Calculations with r2SCAN in VASP are used to find at which biaxial strain in the (001) plane the volume per atom of SnSe (rock salt) comes to 27.51 Å³, within 0.10 Å³. Runs could be performed at -2, -1, 0, +1 and +2 % and at no other settings.

Starting at 0 %, the value obtained is 27.05 Å³. Here the value was too low, and stretching a crystal usually gives it more volume. The next setting chosen on that basis was +2 %, giving 28.04 Å³.

The last two runs, joined by a straight line, point to about +0.9 %. The closest available setting, +1 %, gives 27.54 Å³. The result falls within the tolerance, which concluded the search.

For reference, the following table gathers every run described above in the sequence in which it was made.

| strain (%) | volume per atom (Å³) |
|---|---|
| 0 | 27.05 |
| 2 | 28.04 |
| 1 | 27.54 |